## Finding the pressure that gives BN (P6_3/mmc) its target minimum direct gap

This memo tracks a search: for BN (P6_3/mmc), what pressure brings the minimum direct gap to 3.34 eV within 0.02 eV? Each run uses rev-vdW-DF2 in Quantum ESPRESSO 7.5. We can run the calculations at 0, 1, 2 and 4 GPa and at no other settings.

We start at 0 GPa and get 3.56 eV. Run one was already at the end of the range, and the value was too high. That leaves one direction to go, so the next run used 2 GPa. Result: 3.35 eV. Close enough to the target of 3.34 eV, so we are done after two runs.